## Finding a target heat capacity at 300 K among crystals of space group P2_13

Goal: a heat capacity at 300 K of 21.44 J/(K·mol of atoms), to within 0.10 J/(K·mol of atoms). The candidates are 10 crystals of space group P2_13. PET-OMAD-S calculations in UPET are run for one at a time. Each candidate has a known volume per atom. These values come from earlier calculations and are listed below.

| candidate | volume per atom (Å³) |
|---|---|
| RuSi | 12.88 |
| NiBiSe | 19.37 |
| CoSi | 10.54 |
| PdBiSe | 22.05 |
| PdAsSe | 18.76 |
| GaPd | 14.51 |
| IrSbSe | 19.71 |
| PdSi | 13.91 |
| PtBiSe | 22.28 |
| PdAsS | 17.39 |

We can use a trend here. Earlier results for crystals of space group P2_13 show that the heat capacity at 300 K is mostly higher where the volume per atom is larger. This points to the next candidate.

1. First up: PdAsS, with a heat capacity at 300 K of 23.28 J/(K·mol of atoms).
2. That is too high. So a crystal with a smaller volume per atom comes next: CoSi, whose volume per atom is 10.54 Å³. It gives 21.50 J/(K·mol of atoms).

That is close enough to 21.44 J/(K·mol of atoms). The search ends after two runs.